We want to know at which pressure the lattice parameter a of In4As2PN (P-42m) comes to 5.7409 Å, allowing a deviation of 0.0030 Å. Calculations with PBEsol in Quantum ESPRESSO give the answer. The runs can only be made at the following settings: 0, 0.5, 1 and 2 GPa.

We start at 0.5 GPa. This gives 5.7300 Å. To correct a value that is too low, we use the fact that pressure usually shortens the lattice parameters. This leads to 0 GPa, and the run gives 5.7429 Å.

Since this is close enough to 5.7409 Å, the search is complete. For exactly 5.7409 Å, interpolation between the runs gives a setting of about 0.078 GPa.